Search over pressure for a set lattice parameter a of KNO3 (R3m)

Goal for KNO3 (R3m): find the pressure that gives a lattice parameter a of 5.1314 Å, to within 0.0200 Å. Runs are done in VASP 6.6.1 at the PBEsol level. The available settings are 0, 4, 8 and 16 GPa, and no others can be run.

First run at 0 GPa: 5.4306 Å.

Pressure usually shortens the lattice parameters. With the value too high, that points to 4 GPa as the next setting. Result: 5.3519 Å.

On a linear estimate the target lies at about 15.2 GPa. The closest setting that can be run is 16 GPa: 5.1291 Å.

Close enough to 5.1314 Å. Stopped after three runs.